The task is to pick from 12 crystals that contain bromine the one whose formation energy is -0.68 eV/atom, to within 0.07 eV/atom. Each candidate in turn is calculated with PBE, using Quantum ESPRESSO. The table below shows the mean nearest-neighbour distance of each candidate, as found in earlier calculations.

```
candidate     structure  mean nearest-neighbour distance (Å)
Cs2Cd2Br3Cl3      P-6m2                               2.9582
NaSr2CBr           P4mm                               2.7340
Cs4Br3Cl           Cmmm                               3.7318
ScV2BrN2          P-6m2                               2.1127
Cd4CBr4          I4/mmm                               2.6917
Ca2PbBr6          P-3m1                               3.0870
K3BrCl2            Immm                               3.1965
Cs2TiWBr6         P-3m1                               2.8687
Cs2InSbBrCl5       I4mm                               2.9543
SrCaBrCl3           R3m                               2.9849
Cs3BrCl2           Immm                               3.5404
Cs3TlPb4Br12         Pm                               3.1268
```

Earlier results on crystals that contain bromine show mean nearest-neighbour distance and formation energy moving in opposite directions in most cases. So a larger mean nearest-neighbour distance points to a lower formation energy. We start with Cs2Cd2Br3Cl3, which gives -1.45 eV/atom. That is too low. So we take a crystal with a smaller mean nearest-neighbour distance: NaSr2CBr, at 2.7340 Å. It gives -0.23 eV/atom. A linear estimate from the last two points gives a mean nearest-neighbour distance of about 2.8167 Å. Of those left, Cs2TiWBr6 comes nearest, with 2.8687 Å. It gives -1.09 eV/atom. No crystal was found. Judging by the results and the search rule, the wanted mean nearest-neighbour distance lies between 2.7340 Å and 2.8687 Å. Every untried candidate falls outside this window. The nearest value came from Cs2TiWBr6, with -1.09 eV/atom.